Among 11 crystals of space group P2_1, we look for one with a band gap of 1.45 eV within 0.20 eV. GLLB-SC calculations in GPAW 26.7.0 handle one candidate after the other. Before these calculations, we relax all crystal structures with PBEsol.

The following table gives the known mean atomic mass for all candidates.

```
candidate   mean atomic mass (u)
YNbO4                         41
MgZnSi2N4                     25
GeCN2O                        26
HfTiO4                        48
Zn3WN4                        55
FePdAs2Se2                    78
NbInTe2O2                     82
Cs2HgCl4                      87
AlGaO3                        29
SnSiO4                        35
AlNO4                         17
```

This trend holds for crystals of space group P2_1 in earlier results: as the mean atomic mass gets higher, the band gap mostly gets smaller. It guides which candidate comes next.

We start with NbInTe2O2, whose band gap comes out as 0.90 eV. Since the value is too low, we move to a lower mean atomic mass and calculate FePdAs2Se2 (78 u), which yields 0.46 eV. Against the rule of thumb, FePdAs2Se2 lands further from the target. The mean atomic mass alone does not decide the outcome. Since the value is too low, we move to a lower mean atomic mass and calculate Zn3WN4 (55 u), which yields 1.44 eV. This is the crystal the search looks for, so the search stops.